### Which of the crystals of space group P4mm has the wanted formation energy?

We search 14 crystals of space group P4mm for a formation energy of −0.9105 eV/atom, within 0.1000 eV/atom, calculating one candidate at a time with r2SCAN+rVV10 in the unnamed plane-wave code. From earlier calculations, each candidate has the following mean nearest-neighbour distance:

\begin{tabular}{lr}
\hline
candidate & mean nearest-neighbour distance (Å) \\
\hline
Al3NiRhRu & 2.5254 \\
CaSnO2 & 2.1825 \\
Sr2GeSnF8 & 2.2041 \\
GeSn3O4 & 2.1635 \\
Zr2Nb2CN3 & 2.2070 \\
Al3NiPtRu & 2.5384 \\
GeSnSe2 & 2.7238 \\
SrSnO2 & 2.2465 \\
BaCaTi2O6 & 2.0622 \\
TiTaNbRu3 & 2.6614 \\
CdGeSe2 & 2.7206 \\
Mn2Fe2Ni5Pt & 2.4901 \\
Ca2GeSnF8 & 2.1554 \\
HfTiPb2O6 & 2.0409 \\
\hline
\end{tabular}

The choice follows a trend seen in earlier results for crystals of space group P4mm. Those with a larger mean nearest-neighbour distance mostly have a higher formation energy. The first candidate is Sr2GeSnF8. It gives −3.2989 eV/atom. Since the value lies below the target, we move to a larger mean nearest-neighbour distance and take TiTaNbRu3, at 2.6614 Å. It yields −0.4919 eV/atom. Joining the last two results with a straight line, we expect the target near a mean nearest-neighbour distance of 2.5932 Å. The nearest candidate left is Al3NiPtRu, with 2.5384 Å. It yields −0.8374 eV/atom. So this is the crystal we want. The search takes three runs in total.